## Search over pressure for a target minimum direct gap of K5AgTe3 (P-62m)

The aim was to find the pressure at which the minimum direct gap of K5AgTe3 (P-62m) reached 1.139 eV, within 0.006 eV. This was answered with PBEsol calculations in GPAW. No runs were possible between or beyond the listed settings, which were 0, 0.5, 1 and 2 GPa.

At 0 GPa, the first run gave 1.188 eV.

After the first run at an extreme setting gave a value that was too high, the search was limited to settings on one side. The result for 0.5 GPa was 1.168 eV.

The last two runs, joined by a straight line, met the target near 1.22 GPa. The next run used 1 GPa, as near as was available, and gave 1.141 eV.

The result fell within the tolerance, and no further runs were needed.